The task is to find, among 11 crystals of four elements, one with a transverse speed of sound of 1.5 km/s to within 0.1 km/s. I run PBEsol in VASP for one candidate after another.

Earlier calculations provide the volume per atom for all candidates, as follows.

```
candidate   structure  volume per atom (Å³)
AlGa2InSb4         Pm                30.217
Ba2AuClO2        R-3m                25.151
GaBSbP           P3m1                18.998
Li2Zn2SbP       P-4m2                17.959
LuYCo6B4       P6/mmm                10.401
LiAg2PS4        I-42m                20.535
MnCdCoSi         P4mm                12.926
GaWBiO6          P312                12.690
GaInAsP          Pmm2                23.953
Sc6InSnB2       Fm-3m                19.709
GaAgHg2Te4        I-4                32.134
```

For crystals of four elements, earlier results link a larger volume per atom to a lower value of transverse speed of sound in most cases. I pick candidates with this in mind.

I start with LuYCo6B4, which gives 3.9 km/s. Above the target. A crystal with a larger volume per atom comes next, GaAgHg2Te4 with 32.134 Å³, giving 1.5 km/s. This is the crystal I was looking for, so the search ends here.